The search covers 8 crystals of space group P3m1, looking for a band gap of 1.322 eV within 0.080 eV, and each candidate is calculated individually with HSE03 in VASP 6.6.1. Before these calculations, all structures had been relaxed with PBE.

The table below gives the mean atomic mass of each candidate, which is already available.

\begin{tabular}{lr}
\hline
candidate & mean atomic mass (u) \\
\hline
Cd6TeSe2S3 & 88.02 \\
LaYO3 & 55.16 \\
Ga2AsN & 57.09 \\
ZnCdO2 & 52.45 \\
Ga2SbAs & 84.03 \\
Al3Ga3As5P & 57.97 \\
NaLiS2 & 23.51 \\
In3AsP2 & 80.22 \\
\hline
\end{tabular}

In earlier results for crystals of space group P3m1, those with a higher mean atomic mass have mostly had a smaller band gap, and this guides the choice here.

For the first candidate, In3AsP2, the calculated band gap is 0.580 eV. Being too low, this calls for a candidate with a mean atomic mass that is lower. Al3Ga3As5P, at 57.97 u, gives 1.362 eV. This is the crystal we were looking for, so the search stops here.